Which of the 11 crystals of space group I-4m2 has a density of 7.022 g/cm³, to within 0.100 g/cm³? The density is calculated for one candidate at a time with LDA in SIESTA. Each candidate's mean atomic mass has already been determined and is shown in the following table.

```
candidate	mean atomic mass (u)
ScPbSe2I	107.40
SiSn2O2	59.50
Ge2Sn3C	85.57
ZrHfO4	55.62
ZrTiS4	44.56
Al3AsP2	36.30
InGeBiTe4	129.55
AlCuPt2	120.17
Al2GaN3	27.62
Ga3AsP2	57.67
In3AsP2	80.22
```

In earlier results for crystals of space group I-4m2, crystals whose mean atomic mass is higher mostly have a density that is higher as well. This trend steers the search.

The first candidate is ZrTiS4, with a calculated density of 3.626 g/cm³. Since the value is too low, Ge2Sn3C is tried next because of its higher mean atomic mass of 85.57 u. Its result is 5.988 g/cm³. The last two results, joined by a straight line, indicate a mean atomic mass of around 103.52 u. The closest candidate still available is ScPbSe2I (107.40 u). Its result is 5.402 g/cm³. The rule of thumb fails for ScPbSe2I, whose result lies further from the target. The mean atomic mass alone does not decide the outcome, and the search carries on. Since the value is too low, InGeBiTe4 is tried next because of its higher mean atomic mass of 129.55 u. Its result is 7.016 g/cm³. As this falls within the tolerance, the search ends with this crystal after four runs.